Here we search for the biaxial strain in the (001) plane that gives Ni2SiGe (Pmc2_1) a density of 7.12 g/cm³, within 0.01 g/cm³, using MACE-MPA-0 in MACE 0.3.16. Only the settings -1.2, 0, +1.2 and +2.4 % are available for runs.

The search begins at +2.4 %, which gives 6.86 g/cm³. So far the result is too low. We know that stretching a crystal usually lowers its density, so we move to +1.2 % and get 6.95 g/cm³. A straight line through the last two runs reaches the target at about -1.1 %. The nearest available setting is -1.2 %, which gives 7.12 g/cm³. That is close enough to 7.12 g/cm³, so we stop.